To establish the pressure that gives Si3N4 (I-43d) a lattice parameter a of 6.4951 Å, within 0.0080 Å, a series of PBE calculations is run in Quantum ESPRESSO. Calculations are available only at 0, 5, 10, 15 and 20 GPa.

At 5 GPa, the starting point, the calculation gives 6.4502 Å.

Because pressure usually shortens the lattice parameters, a value that is too low points to 0 GPa as the next setting. This run gives 6.4916 Å. The value is thus close enough to the target of 6.4951 Å, and the search concludes.